# Finding the strain along [010] under uniaxial stress that gives Al3CoIr2 (C2/m) a chosen transverse strain

We want the transverse strain of Al3CoIr2 (C2/m) to equal 1.09 %, within 0.10 %. The setting we vary is the strain along [010] under uniaxial stress. Each run is a SevenNet-0 calculation in SevenNet. Only the following settings can be chosen for a run: -2.4, -1.2, +1.2 and +2.4 %.

Our starting point is -1.2 %. There the calculation gives 0.55 %. The current value is too low. Here the physics helps, since a crystal that is stretched in one direction usually shrinks across it. The next setting is therefore -2.4 %. It gives 1.10 %. This value lies within the tolerance. The search ends after two runs. The runs also allow an interpolation. It puts the setting for exactly 1.09 % at about -2.38 %.